We want the biaxial strain in the (001) plane at which SnO2 (rutile) has an in-plane stress of -3.6 GPa, give or take 0.5 GPa. To find it we run PBE calculations with the unnamed plane-wave code. We're limited here, because the only settings available for a run are -1.6, -0.8, +0.8 and +1.6 %.

The first run is at -0.8 %, and it comes out at -2.2 GPa.

The value so far is too high, and since more stretching needs more tensile stress, the next setting to try is -1.6 %, which gives -4.5 GPa.

So -1.6 % and -0.8 % sit next to each other in the list of settings, and the target, -3.6 GPa, falls between their results, yet neither is close enough. The best we can do is -1.6 %, which gives -4.5 GPa. Drawing a straight line between the two results, the target would be reached at about -1.29 %.